Of 12 crystals that contain aluminium, which reaches a minimum direct gap of 3.4 eV (tolerance 0.1 eV)? Each candidate is calculated in turn with r2SCAN+rVV10 in VASP 6.6.1. Structures: relaxed with rev-vdW-DF2 before these calculations. Known in advance for all candidates: the mean atomic mass.

```
candidate         mean atomic mass (u)
AlIn2B3N6 (P-6)                   31.1
Al3InB2N6 (P3m1)                  25.1
AlGe2SbS5 (P3m1)                  50.5
AlIn3B2N6 (Amm2)                  39.8
AlBN2 (Cmm2)                      16.5
AlB3As2N2 (Pmm2)                  29.7
AlB3P2N2 (Cm)                     18.7
Al2B3N5 (Fmm2)                    15.6
ScAlBN3 (P3m1)                    20.8
AlGa3B2N6 (Amm2)                  28.5
AlB2P3 (Cmcm)                     23.6
AlB2N3 (C2/m)                     15.1
```

The choice of candidate relies on earlier results for crystals that contain aluminium, in which a higher mean atomic mass mostly came with a smaller minimum direct gap. First candidate: AlBN2, with a minimum direct gap of 2.9 eV. A lower mean atomic mass should raise the result. Candidate AlB2N3 (15.1 u) gives 3.4 eV. This crystal is the one sought. Search complete.